Calculations with PBEsol in VASP 6.6.1 are used to find the biaxial strain in the (0001) plane at which YSc2N3 (P-3m1) has a density of 5.05 g/cm³, within 0.01 g/cm³. Only the settings -1, -0.5, 0, +0.5 and +1 % are supported for runs.

At 0 %, the first run yields 5.01 g/cm³. The result is too low, and because stretching a crystal usually lowers its density, the search moves to -0.5 %. This run gives 5.05 g/cm³. With this result inside the tolerance, the workflow finishes after two runs.